# Finding the biaxial strain in its plane that gives InSe (single layer) the wanted minimum direct gap

Using WC in FLEUR, I searched for the biaxial strain in its plane at which the minimum direct gap of InSe (single layer) equals 1.22 eV, within a tolerance of 0.03 eV. The calculations used crystal structures that had previously been relaxed with PBE. As it stands, we can compute results at -2, -1, 0, +1 and +2 % and at no other settings.

The starting point was +2 %, where the result was 1.09 eV. +1 % was tried next, because the first run, made at the end of the range of settings, gave a value that was too low and left candidates on one side only. It gave 1.24 eV. With this result the target is met within the tolerance, after two runs.